Biaxial strain in the (0001) plane needed for a given mean nearest-neighbour distance in KNaCl2 (P-3m1)

The question here is at which biaxial strain in the (0001) plane the mean nearest-neighbour distance of KNaCl2 (P-3m1) reaches 2.971 Å, within 0.002 Å. It is answered with PET-OMat-S calculations in UPET. For this question the available runs cover -0.75, 0, +0.75 and +1.5 % only.

The search begins at −0.75 %, where the result is 2.959 Å. The value so far is too low, and since stretching a crystal usually moves its atoms apart, the next setting to try is 0 %, which gives 2.970 Å. This meets the target of 2.971 Å within the tolerance, and the search is complete.